Crystals of space group Imm2: screening for a given mean nearest-neighbour distance

Which of these 14 crystals of space group Imm2 has a mean nearest-neighbour distance of 2.43 Å, within 0.03 Å? I calculated the mean nearest-neighbour distance with PET-OMat-S in UPET, one candidate at a time.

I had the mean atomic mass for every candidate beforehand. Here it is:

| candidate | mean atomic mass (u) |
|---|---|
| Al2In2Sb3As | 90.5 |
| MgHg2Te3 | 134.7 |
| GaSbTe2S | 95.7 |
| Ti3SiO4 | 29.5 |
| Ti2VMoN2 | 45.1 |
| FeCoTe2 | 92.5 |
| CoNiRuSi6 | 43.0 |
| Si3Sn | 50.7 |
| Sc3AlInN5 | 34.7 |
| FeCoNiPt | 92.1 |
| SrEuSiGe3 | 80.9 |
| CoNiPdSi6 | 43.6 |
| MgZnHgTe3 | 112.2 |
| NiPdRuSi6 | 48.3 |

In earlier results for crystals of space group Imm2, the mean nearest-neighbour distance is mostly larger when the mean atomic mass is higher. This trend guides the choice.

For Al2In2Sb3As, the first one I calculated, the mean nearest-neighbour distance is 2.78 Å. Above the target, so I went to a lower mean atomic mass. Si3Sn (50.7 u) gives 2.43 Å. This crystal fits the target within the tolerance, and I stopped the search after two runs.